How pressure controls the density of Si4SnC5 (P3m1)

For Si4SnC5 (P3m1), the density depends on pressure. Which value gives 4.236 g/cm³, within 0.006 g/cm³? r2SCAN calculations in the unnamed plane-wave code decide. The choice of settings is fixed. Calculations can be done at 0, 1.5, 3 and 6 GPa, and at no other values.

We start at 6 GPa. The result is 4.356 g/cm³. Our value is too high. Because pressure raises the density, the search moves toward 3 GPa. That run gives 4.297 g/cm³. By a straight line through the last two points, the target lies at about -0.1 GPa. The run at 0 GPa, the nearest setting, gives 4.235 g/cm³. Close enough. The target of 4.236 g/cm³ is reached, and the search ends after three runs.